The question is which of 14 crystals that contain indium has an effective hole mass of 0.65 mₑ, within 0.05 mₑ. The effective hole mass is calculated for one candidate at a time with PBEsol in VASP 6.6.1. The band gap of each candidate is known from earlier calculations and is listed in the following table.

| candidate | structure | band gap (eV) |
|---|---|---|
| InF | rock salt | 0.656 |
| AlInAs2 | F-43m | 0.595 |
| YAl3In2N6 | Cm | 1.513 |
| ScGa2In3N6 | C2 | 0.956 |
| TaInO4 | P-4m2 | 2.678 |
| In4TeSeS2 | Pm | 0.470 |
| ZnIn4P4S | R3m | 0.517 |
| Al4In2As5P | Pm | 1.131 |
| KInS2 | R-3m | 1.945 |
| Al7InSb2As2P4 | Cm | 0.604 |
| CaMgInAgSe4 | I-4 | 1.182 |
| AlGa10InAs2P10 | P1 | 0.476 |
| AlGa2In2P5 | Cm | 1.357 |
| In2CdSeS3 | P1 | 1.245 |

Earlier results for crystals that contain indium show that those with a larger band gap mostly have a larger effective hole mass. This guides the choice of the next candidate. The first calculation, for Al7InSb2As2P4, yields an effective hole mass of 0.26 mₑ. Being below the target, the result points to a crystal with a larger band gap. For CaMgInAgSe4, with 1.182 eV, the calculation gives 0.58 mₑ. A straight line through the last two results places the target at a band gap of about 1.308 eV. Of the remaining candidates, AlGa2In2P5 comes nearest (1.357 eV), and it gives 0.22 mₑ. The rule of thumb fails for AlGa2In2P5, whose result moved away from the target. Factors other than the band gap evidently contribute, and further candidates are examined. Being below the target, the result points to a crystal with a larger band gap. For KInS2, with 1.945 eV, the calculation gives 0.67 mₑ. The crystal sought has thereby been found, after four runs in total.